Calculations with PBE in CP2K 2026.2 serve to find the pressure that brings the mean nearest-neighbour distance of Ba2TiPbO6 (P4/mmm) to 2.192 Å, to within 0.002 Å. Calculations are available only at 0, 2.5, 5 and 10 GPa, so the answer must be chosen from these settings.

A first calculation at 2.5 GPa yields 2.202 Å. It is known that pressure usually brings the atoms closer together. The present value is too high, so the search moves to 5 GPa and obtains 2.191 Å. With this result inside the tolerance, the search stops.